Goal: among 9 crystals that contain niobium, find one whose mean nearest-neighbour distance is 2.646 Å within 0.020 Å. Calculations use PBE in CP2K 2026.2, one crystal at a time. Known values of the mean atomic mass for the candidates:

| candidate | structure | mean atomic mass (u) |
|---|---|---|
| NbVW2Si4Ge4 | Pmmm | 76 |
| Li2TaNbO6 | P4/mmm | 38 |
| NbRu | Cmmm | 97 |
| Nb3V2N5 | R-3m | 45 |
| ZrNbB4 | Pmmm | 38 |
| SrNbTlWO6 | F-43m | 66 |
| YNbO4 | Pmn2_1 | 41 |
| NbInO4 | Cmmm | 45 |
| Hf2NbWO8 | Immm | 63 |

Earlier results show a trend for crystals that contain niobium. A higher mean atomic mass usually comes with a larger mean nearest-neighbour distance. We choose candidates with this in mind.

1. We start with NbInO4, which gives 2.023 Å.
2. The value is below the target. We move to a higher mean atomic mass and try NbRu (97 u), which gives 2.675 Å.
3. Too high. Next is SrNbTlWO6, whose mean atomic mass is lower, at 66 u. The result is 2.165 Å.
4. Since the result is too low, the next candidate has a higher mean atomic mass: NbVW2Si4Ge4, at 76 u, giving 2.646 Å.

That matches 2.646 Å. The search ends after four runs.